## What pressure gives PbTiO3 (P4mm) the minimum optical phonon frequency we want?

At which pressure does the minimum optical phonon frequency of PbTiO3 (P4mm) reach 20.46 cm⁻¹, give or take 4.00 cm⁻¹? Calculations with PBE in VASP 6.6.1 can answer that. Only 0, 4, 8 and 16 GPa are available as settings for the runs.

We start at 0 GPa and get 94.91 cm⁻¹. The opening run sat at one end of the range of settings, and its value was too high. With only one direction left to explore, we move to 4 GPa, which produces 88.81 cm⁻¹. The step was in the right direction but too short, so we go on to 16 GPa and get 20.97 cm⁻¹. With this result inside the tolerance, the search is complete after three runs.